# Finding the pressure that gives AlNiCu (Imma) the wanted lattice parameter a

For AlNiCu (Imma), we search for the pressure that gives a lattice parameter a of 4.572 Å within 0.002 Å, calculating each setting with PBEsol in VASP 6.6.1. Keep in mind that calculations are available only at 0, 1.5, 3, 4.5 and 6 GPa, so the answer has to be one of these settings.

The calculation at 4.5 GPa comes out at 4.561 Å. So far the result is too low. Recall that pressure usually shortens the lattice parameters. Following that, we try 1.5 GPa next and obtain 4.585 Å. The linear estimate through the last two runs is about 3.1 GPa. At 3 GPa, the nearest setting available, the result is 4.573 Å. The target is met within the tolerance, and the search is complete.